# Finding the right share of Cd replaced by Hg for a chosen Debye temperature in Cd5Te4Se (I-4)

The aim is to find the share of Cd replaced by Hg that gives Cd5Te4Se (I-4) a Debye temperature of 147.27 K, within 2.00 K. This is worked out with a series of calculations using Stillinger-Weber in LAMMPS. The choice is limited to the settings that can actually be calculated, namely 20, 60, 80 and 100 %.

The search opens at 60 %, with a result of 163.15 K. That is too high, and a single run does not show which way to go, so the next run is at 20 %. It gives 186.17 K. The linear estimate from the last two runs is about 88 %. The nearest setting to that is 80 %, and the run there gives 152.63 K. That step went the right way but not far enough, so the next run is at 100 %, further on. It gives 142.90 K. Neither 80 % nor 100 % works. These neighbouring settings give results on either side of the target of 147.27 K, but both fall outside the tolerance. The best we can do is 100 %, which gives 142.90 K, while a straight line between the two results crosses the target at about 91 %.